Which of 12 crystals that contain bismuth has a band gap of 4.791 eV, within 0.200 eV, is settled here by calculating the candidates one after another with PBE0@PBE in GPAW 26.7.0. Structural relaxation had already been done with PBE+D3(BJ), and the calculations use those structures. Listed below is the mean atomic mass of each candidate, which is already known.

```
candidate        mean atomic mass (u)
Bi2Sb2Se5S (Pm)                   109
Bi2Sb2Te5S (Pm)                   133
BiSBr (Pnma)                      107
BiSI (Pnma)                       123
BiClO (Pnma)                       87
BiPF10 (P-1)                       36
BiSbBr6 (R3)                      101
Bi2I3Br3 (Cm)                     130
Bi3SbTe6 (Cm)                     151
Bi2Se2S (P2/m)                    122
BiSCl (Pnma)                       92
BiTeI (P2_1/c)                    154
```

For crystals that contain bismuth, earlier results indicate that a higher mean atomic mass usually comes with a smaller band gap. The search uses this as a guide.

1. First, BiSbBr6 is calculated, giving a band gap of 3.791 eV.
2. Since the value is too low, a crystal with a lower mean atomic mass is chosen next. This is BiClO, with 87 u, and it gives 4.742 eV.

This crystal is therefore the one that was sought.